### Candidates from crystals of space group R3m that contain selenium for a given density

Target: a density of 6.2 g/cm³, within 0.1 g/cm³, for one of 10 crystals of space group R3m that contain selenium. Calculations are done one at a time with SevenNet-0 in SevenNet 0.13.0. Candidates with their known mean atomic mass:

| candidate | mean atomic mass (u) |
|---|---|
| CdPbSe2 | 119.4 |
| ZnHgTeSe | 118.1 |
| MgZnSe2 | 61.9 |
| KNbSe3 | 73.8 |
| Zn2Cd2SeS3 | 66.3 |
| GaAuTeSe | 118.3 |
| LiAlSe2 | 48.0 |
| InAuTeSe | 129.6 |
| ZnCdTeSe | 96.1 |
| AlAuTeSe | 107.6 |

For crystals of space group R3m that contain selenium, earlier results link a higher mean atomic mass with a higher density in most cases. Candidates are picked with this in mind. Run 1 is KNbSe3. Result: 4.3 g/cm³. To bring the value up, GaAuTeSe is chosen (mean atomic mass 118.3 u, higher). Result: 6.8 g/cm³. The last two results, joined by a straight line, point to a mean atomic mass of about 107.6 u. Taking AlAuTeSe, at 107.6 u, gives 6.3 g/cm³. Match found. The search ends with this crystal.